### Step by step: choosing the biaxial strain in the (100) plane for a wanted minimum direct gap in Y2ScInN4 (C2/m)

Here we want to know what biaxial strain in the (100) plane brings the minimum direct gap of Y2ScInN4 (C2/m) to 1.365 eV, within a tolerance of 0.005 eV. Each step is a calculation with LDA using CP2K 2026.2. You cannot pick any value you like here. Runs are possible at -1, 0, +1 and +2 %, and at no other settings.

As a first run, we take 0 %. This gives 1.336 eV.

This value is below the target, and one point alone does not show the direction to move. A second run at -1 % gives 1.297 eV.

Next, we draw a straight line through the last two points. It meets the target near +0.7 %, so we run at +1 %, the closest setting, and get 1.368 eV.

Here the result matches the target of 1.365 eV within the tolerance, and the search ends.

For reference, here are all the runs from this walkthrough, listed in the order they were carried out.

<table>
<tr><th>strain (%)</th><th>minimum direct gap (eV)</th></tr>
<tr><td>0</td><td>1.336</td></tr>
<tr><td>-1</td><td>1.297</td></tr>
<tr><td>1</td><td>1.368</td></tr>
</table>